Target: band gap of 0.87 eV, within 0.20 eV, among 8 crystals that contain yttrium. Method revPBE, program FLEUR, one candidate per run. Geometries: relaxed earlier with PBEsol.

The candidates are listed with their known mean atomic masses:

| candidate | structure | mean atomic mass (u) |
|---|---|---|
| RbYCdN2 | P222 | 63.0 |
| YAg2B2C | I4/mmm | 56.4 |
| Y2AlGaO6 | R-3 | 37.1 |
| LaYAl2O6 | R32 | 37.8 |
| CaYScTe2Se2 | P2/m | 83.9 |
| YNbO4 | P-4m2 | 41.0 |
| YSc2InN4 | Cccm | 43.7 |
| YCo3Ni2 | Cmmm | 63.8 |

In earlier results for crystals that contain yttrium, the band gap is mostly smaller where the mean atomic mass is higher. This was taken as a guide for the search among crystals that contain yttrium.

The first candidate is LaYAl2O6. Its band gap comes out as 4.61 eV. Too high. Next is YCo3Ni2, whose mean atomic mass is higher (63.8 u). Result: 0.00 eV. Linear estimate: mean atomic mass about 58.9 u. The closest remaining candidate is YAg2B2C, at 56.4 u. Result: 0.00 eV. Below target, hence a candidate with a lower mean atomic mass: YSc2InN4 (mean atomic mass 43.7 u) gives 0.78 eV. This crystal is the one sought, and the search ends here.